### Finding a target product of resistivity and mean free path among crystals of the CsCl type

Goal: which of 9 crystals of the CsCl type has a product of resistivity and mean free path of 9.29 ×10⁻¹⁶ Ω m², within 0.20 ×10⁻¹⁶ Ω m²? Product of resistivity and mean free path calculated one candidate at a time, with optB88-vdW in VASP. Each candidate already has a calculated Fermi velocity. The values are below.

| candidate | mean Fermi velocity (×10⁵ m/s) |
|---|---|
| ZrMo | 4.47 |
| MgAg | 12.90 |
| MgPd | 8.12 |
| TiMo | 4.08 |
| AlRu | 5.39 |
| WMo | 6.33 |
| MgAu | 13.44 |
| NbMo | 8.37 |
| TaMo | 7.95 |

We pick using a trend seen before in crystals of the CsCl type. Those with a higher Fermi velocity mostly have a larger product of resistivity and mean free path. The trend is not assumed beyond crystals of the CsCl type.

1. First calculation, AlRu: 5.66 ×10⁻¹⁶ Ω m².
2. Too low a result points to a higher Fermi velocity, and MgAg, at 12.90 ×10⁵ m/s, is calculated next, yielding 9.20 ×10⁻¹⁶ Ω m².

MgAg meets the target with 9.20 ×10⁻¹⁶ Ω m². Done after two runs.